At which biaxial strain in the (001) plane does the density of GaAlN2 (Cm) equal 4.62 g/cm³, within 0.01 g/cm³? SevenNet-l3i5+D3(BJ) calculations in SevenNet are used to answer this. Runs are available at -2, -1, 0, +1 and +2 % and at no intermediate or further settings.

The first run, at 0 %, gives 4.73 g/cm³. So far the result is too high. From physics, stretching a crystal usually lowers its density. Accordingly, +1 % was run next, and it gave 4.68 g/cm³. A straight line through the last two runs reaches the target at about +2.2 %. The nearest available setting is +2 %, which gives 4.62 g/cm³. This meets the target within the tolerance. The search stops here, with three runs made in total.